The task is to find the strain along [010] under uniaxial stress at which Cs3AuGe4 (Pmmn) has a volume per atom of 35.20 Å³. A deviation of 0.02 Å³ is allowed. Each run uses PBEsol in GPAW. Settings in between cannot be run. The allowed settings are -1.5, -1, -0.5 and 0 %.

We start at -1.5 %. The result is 34.99 Å³.

Our value is too low. It is known that stretching a crystal usually gives it more volume. This points to -0.5 % as the next setting. With -0.5 %, the value is 35.20 Å³.

The tolerance is met. The search took two runs in total.